## Exercise: setting the density of SiGe3O8 (P2) by changing the biaxial strain in the (100) plane

At which biaxial strain in the (100) plane does the density of SiGe3O8 (P2) reach 5.917 g/cm³, within 0.008 g/cm³? We answer this with PET-OMAD-S calculations in UPET. In this exercise, calculations are limited to -2.25, -1.5, -0.75 and 0 %.

At 0 %, the first calculation gives 5.860 g/cm³. We move to -1.5 %, since the value so far is too low and stretching a crystal usually lowers its density. This run gives 5.967 g/cm³. A linear estimate based on the last two runs points to about -0.80 %. We take the nearest available setting, -0.75 %, which gives 5.913 g/cm³. That meets the target of 5.917 g/cm³ within the tolerance, and the search ends.